This search concerns 12 crystals that contain vanadium, of which one with a formation energy within 0.100 eV/atom of −2.285 eV/atom is to be found. Each candidate is evaluated separately in VASP 6.6.1 with PBEsol.

The table below lists the volume per atom of the candidates, as determined in earlier calculations.

```
candidate  structure  volume per atom (Å³)
HfV3O8          Pmmm                  10.4
VSi2          P6_222                  12.5
Ba2TaVO6      P4/mmm                  13.0
TaVSi2          Pmm2                  14.3
HfVSiGe         Pmm2                  15.7
VCdBi2          R-3m                  24.0
TiVWC2           R3m                  10.9
V2WMoSi8        Cmm2                  13.0
VWGe4         P4/mmm                  14.6
VWO4          Pmn2_1                  10.4
HfTaVC2          R3m                  12.2
TaNbV2O10         P4                  13.2
```

For crystals that contain vanadium, earlier results indicate that the formation energy is mostly higher where the volume per atom is larger. The candidates are chosen on this basis.

A first calculation for TaVSi2 gave a formation energy of −0.377 eV/atom.

As the last result is too high, VWO4, with a smaller volume per atom (10.4 Å³), was calculated next and gave −2.228 eV/atom.

This crystal reproduces −2.285 eV/atom within the tolerance and is therefore the one that was looked for.